This section looks for the pressure at which GaP (zinc blende) has a volume per atom of 20.499 Å³. A deviation of 0.050 Å³ is allowed. The calculations use PET-OMat-S in UPET. Runs are possible only at the following settings: 0, 0.5, 1 and 2 GPa.

I started at 0 GPa. This gives 20.870 Å³. So far the result is too high. Since pressure lowers the volume per atom, the next setting should be 0.5 GPa. The run with 0.5 GPa gives 20.733 Å³. A straight line through the last two runs reaches the target at about 1.35 GPa. The nearest available setting is 1 GPa. It gives 20.602 Å³. The last step went the right way but not far enough. The next run is therefore at 2 GPa, further on. It gives 20.351 Å³. The settings 1 GPa and 2 GPa are neighbours. The target of 20.499 Å³ lies between their results. Neither result is within the tolerance. The closest one is 1 GPa, with 20.602 Å³. A straight line between the two results reaches the target at about 1.41 GPa.